At which thickness of a film with (001) faces does Na3SbS4 (I-43m) reach a band gap of 1.96 eV, within 0.01 eV? This is answered with LDA calculations in SIESTA. The geometries used here come from an earlier relaxation with r2SCAN. Only the settings 7.1, 10.7, 14.2 and 17.8 Å are available for calculation.

At 17.8 Å, the first run yields 1.89 eV.

At the starting setting, which lies at one end of the range, the value came out too low. All remaining candidates lie on one side of this setting. Of these, 14.2 Å was run next. Its result is 1.96 eV. This result matches the target of 1.96 eV within the tolerance. The search ends here, after two runs.